# Minimum optical phonon frequency of crystals of space group P3m1: search for a target value

The aim is a crystal among 9 crystals of space group P3m1 whose minimum optical phonon frequency is 107.18 cm⁻¹, within 4.00 cm⁻¹. The minimum optical phonon frequency is obtained with MACE-MPA-0 in MACE for one candidate after another. Below is the bulk modulus of each candidate, taken from earlier calculations.

| candidate | bulk modulus (GPa) |
|---|---|
| CoNiRu2 | 229 |
| GaInN2 | 117 |
| FeMoAsP | 186 |
| TiVCN | 275 |
| CoNiCu | 172 |
| ZnBeCdSe3 | 56 |
| Ti2MnCN2 | 172 |
| Al3SbAsP | 72 |
| TiTaNbC3 | 319 |

Among crystals of space group P3m1, a higher bulk modulus has mostly gone with a higher minimum optical phonon frequency in earlier results. The search uses this to pick the next candidate.

For ZnBeCdSe3, the first candidate, the minimum optical phonon frequency comes out as 36.47 cm⁻¹.

Too low, so the search moves to a higher bulk modulus. FeMoAsP, with 186 GPa, gives 150.13 cm⁻¹.

Linear estimation places the target at a bulk modulus near 137 GPa. Among the candidates left, GaInN2 lies nearest, at 117 GPa, and its result is 101.51 cm⁻¹.

Since the value is below the target, CoNiCu is chosen for its higher bulk modulus of 172 GPa. Its result is 105.17 cm⁻¹.

This crystal satisfies the target, and no further candidates are needed.